# Setting the strain along [100] under uniaxial stress to match a wanted volume per atom for GaIn2Te2S2 (Pm)

This search looks for the strain along [100] under uniaxial stress that brings the volume per atom of GaIn2Te2S2 (Pm) to 28.66 Å³ within 0.02 Å³, using the unnamed plane-wave code with PBE+D3(BJ). Calculations are possible at 0, +1, +2 and +3 %, and at no other settings.

The first run, at 0 %, gives 28.27 Å³. The current result is too low. It is known that stretching a crystal usually gives it more volume, so the search continues with +2 %. This gives 28.54 Å³.

A linear estimate from the last two runs suggests +2.9 %. The nearest setting on offer is +3 %, and it gives 28.67 Å³. This is within the tolerance of the target, so the search stops here.